Search over biaxial strain in the (001) plane for BAs (zinc blende): the mean nearest-neighbour distance should come to 2.099 Å within 0.003 Å. Calculations: PBE+D3, VASP 6.6.1. The available settings are -2.4, -1.2, 0, +1.2 and +2.4 %, and no runs can be made at other values.

Starting at 0 %, the result is 2.074 Å. Current value: too low. It is known that stretching a crystal usually moves its atoms apart. This points to +1.2 % as the next setting, and it gives 2.087 Å. Drawing a straight line through the last two results gives about +2.3 %. +2.4 % is the nearest setting and yields 2.099 Å. That lies close enough to the target of 2.099 Å, and the search stops here after three runs.